## Finding the biaxial strain in the (0001) plane that gives PtSnS4 (P3m1) the wanted density

This memo tracks a search on PtSnS4 (P3m1). The biaxial strain in the (0001) plane is varied until the density is 5.848 g/cm³ within 0.008 g/cm³. All runs use rev-vdW-DF2 in CP2K 2026.2. The calculations cover -3, -2, -1 and 0 %. No other settings are available.

We begin at −1 % and get 5.789 g/cm³.
The value so far is too low. Since stretching a crystal usually lowers its density, the next setting is −3 %. It gives 5.899 g/cm³.
By a straight line through the last two results, the target lies at about −2.1 %. Closest setting: −2 %. It gives 5.843 g/cm³.
This is within the tolerance. The search ends after three runs.